The maximum atomic spin moment of Ba2Mn3As2O2 (I-4m2) as a function of strain along [110] under uniaxial stress

To pin down the strain along [110] under uniaxial stress at which Ba2Mn3As2O2 (I-4m2) had a maximum atomic spin moment of 3.66 μB, within 0.02 μB, a series of PBE runs was made in VASP 6.6.1. Before these calculations, the crystal structures had been relaxed with PBEsol. Only a fixed set of settings was available for the simulations: -3, -2, -1 and 0 %.

Starting at −3 %, the calculation returned 3.45 μB.

The first run had used the setting at one end of the range, and its value came out too low. That left only settings on one side, so the next run used −2 %, which gave 3.65 μB.

This matched 3.66 μB closely enough, and the search was complete.